Selecting among crystals of two elements by mean nearest-neighbour distance

To find a crystal among 12 crystals of two elements with a mean nearest-neighbour distance of 2.739 Å to within 0.030 Å, sequential MACE-MPA-0 calculations were carried out in MACE.

For all candidates, the mean atomic mass was available beforehand and is listed below.

| candidate | structure | mean atomic mass (u) |
|---|---|---|
| ScAs | zinc blende | 59.9 |
| Na2Au | I4/mcm | 81.0 |
| WMo2 | Fmmm | 125.2 |
| NiSe | NiAs type | 68.8 |
| PtRu3 | Pmm2 | 124.6 |
| DyBi | NiAs type | 185.7 |
| Si11Ge | Cm | 31.8 |
| TiAl2 | P-3m1 | 33.9 |
| V2O5 | I4/mmm | 26.0 |
| TiMo | R-3m | 71.9 |
| RbSb2 | C2/m | 109.7 |
| TaAg3 | Cu3Au type | 126.1 |

Earlier results for crystals of two elements showed that those with a higher mean atomic mass mostly had a larger mean nearest-neighbour distance. This trend guided the choice of candidates.

First, 2.683 Å was obtained for PtRu3. This result was too low, so a crystal with a higher mean atomic mass was taken next: TaAg3, with 126.1 u, gave 2.950 Å. The result exceeded the target, so a candidate with a lower mean atomic mass was calculated next. For WMo2, with 125.2 u, the result was 2.732 Å. This value fell within the tolerance, so the crystal was accepted and the search was concluded.